The mean nearest-neighbour distance of crystals that contain cobalt and the choice of a suitable crystal

Among 12 crystals that contain cobalt, one is sought whose mean nearest-neighbour distance equals 2.451 Å within 0.010 Å. The candidates are calculated one after the other with SevenNet-0 in SevenNet 0.13.0. The candidates are listed below together with their known mean atomic mass.

| candidate | structure | mean atomic mass (u) |
|---|---|---|
| V4Co3Sn4 | P3m1 | 78 |
| FeCoPt2 | Pmmm | 126 |
| Al6CoNi2 | I4/mmm | 38 |
| Co3Rh3WMo | P-4m2 | 96 |
| Nb3Al5Co4 | Pm | 54 |
| Zn2Co3Ni3C2 | R-3m | 51 |
| Al2Co5 | R-3m | 50 |
| LiCo6P4 | P-6m2 | 44 |
| Al3CoNi3Pt | Pm | 64 |
| Al5CoCuIrRu2 | Pm | 65 |
| CoRuSi2 | P4/mmm | 54 |
| HfVCoSi2 | I-4m2 | 69 |

The choice is guided by earlier results for crystals that contain cobalt: where the mean atomic mass is higher, the mean nearest-neighbour distance is mostly larger as well.

The search begins with LiCo6P4. Its mean nearest-neighbour distance is calculated to be 2.261 Å.

The result lies below the target. The next choice is therefore HfVCoSi2, whose mean atomic mass of 69 u is higher. Its result is 2.450 Å.

This crystal therefore satisfies the condition, and the search ends after two runs.